### Screening crystals of three elements by maximum zone-centre phonon frequency without LO shift

Which of these 11 crystals of three elements reaches a maximum zone-centre phonon frequency without LO shift of 286.59 cm⁻¹, to within 10.00 cm⁻¹? To find out, we run LDA calculations in SIESTA, one crystal after another. Earlier calculations give the volume per atom of all candidates, collected in the following table.

\begin{tabular}{lrr}
\hline
candidate & structure & volume per atom (Å³) \\
\hline
In2AsP & R3m & 26.44 \\
In4As3P & P-43m & 27.15 \\
MgPbSe2 & R-3m & 24.12 \\
HfSO & P2\_13 & 14.57 \\
Sn3Se5S & P31m & 24.41 \\
TiNiGe & half-Heusler & 14.27 \\
MnIrS4 & P2\_1/c & 13.67 \\
NbWSe4 & P-6m2 & 20.32 \\
ScCuSe2 & I-42d & 23.19 \\
GeSb2O6 & P-31m & 12.97 \\
GeSeS & P2\_1/m & 20.07 \\
\hline
\end{tabular}

Among crystals of three elements, a larger volume per atom has mostly gone with a lower maximum zone-centre phonon frequency without LO shift in earlier results, and the search uses this to choose candidates. Our first calculation is for MnIrS4, with a result of 463.18 cm⁻¹. The result is above the target. Next is NbWSe4, whose volume per atom is larger at 20.32 Å³, and it comes out at 313.10 cm⁻¹. Too high, so we pick a candidate with a larger volume per atom. ScCuSe2 has 23.19 Å³ and gives 297.95 cm⁻¹. From the last two results, a linear estimate gives a volume per atom of about 25.34 Å³. Sn3Se5S, at 24.41 Å³, is the closest remaining candidate, and the calculation gives 282.61 cm⁻¹. Since the value is within the tolerance, this is the crystal the search was meant to find.